Selecting from crystals of three elements by volume per atom

Our task is to find, among 10 crystals of three elements, a crystal whose volume per atom is 19.5 Å³, within 0.7 Å³. Each candidate is calculated in turn with PBEsol, using VASP. Before any calculation, we already know the mean atomic mass of each candidate, as listed below.

```
candidate  structure  mean atomic mass (u)
Li3Cu2Cl5       C2/m                    33
TiZnIr2       P4/mmm                   124
LuAlO3        P2_1/m                    50
Nb6AlP          Pm-3                    77
Li2CuP      P6_3/mmc                    27
CdSiAs2        I-42d                    73
Ca4Sb2Se       P-6m2                    69
HfSnTe4         Imma                   135
MgSiAs2        I-42d                    51
B4SbP3         P-43m                    32
```

A useful guide comes from earlier results for crystals of three elements. Those with a higher mean atomic mass mostly have a larger volume per atom, so we pick candidates with this in mind. First we calculate Ca4Sb2Se and find 34.0 Å³. Too high, then, and so the next candidate should have a lower mean atomic mass. We take Li2CuP (27 u) and find 13.1 Å³. By a straight-line estimate, we want a mean atomic mass of about 40 u. The remaining candidate closest to this is Li3Cu2Cl5, at 33 u, and it gives 19.1 Å³. This crystal meets the requirement, which completes the search.